The question is which of 8 crystals of two elements reaches a mean nearest-neighbour distance of 2.53 Å, give or take 0.02 Å. Each candidate gets its own PET-MAD-S 1.6 calculation in UPET 0.3.1.

Here's the mean atomic mass of each candidate, which we already know:

| candidate | mean atomic mass (u) |
|---|---|
| SrTe2 (Pa-3) | 114.27 |
| HfRh3 (Cu3Au type) | 121.81 |
| YRe2 (P6_3/mmc) | 153.78 |
| TaMo (CsCl type) | 138.45 |
| Ga2Pt (antifluorite) | 111.51 |
| PdS2 (Pa-3) | 56.85 |
| BeSe (zinc blende) | 43.99 |
| NiCu (R-3m) | 61.12 |

Looking at earlier results for crystals of two elements, we see that a higher mean atomic mass usually comes with a larger mean nearest-neighbour distance. That tells us where to look.

Starting with SrTe2, the result is 2.95 Å. Too high. Next is PdS2, whose mean atomic mass is lower at 56.85 u, and it gives 2.20 Å. Too low. Next is Ga2Pt, whose mean atomic mass is higher at 111.51 u, and it gives 2.58 Å. Since the result is above the target, we pick NiCu with its lower mean atomic mass of 61.12 u. That gives 2.47 Å. Think of it as a window on mean atomic mass, from 61.12 u up to 111.51 u. The results so far, together with the rule behind the search, say the crystal for 2.53 Å belongs in there. No candidate we still have untried is inside the window. Ga2Pt is the closest, with 2.58 Å.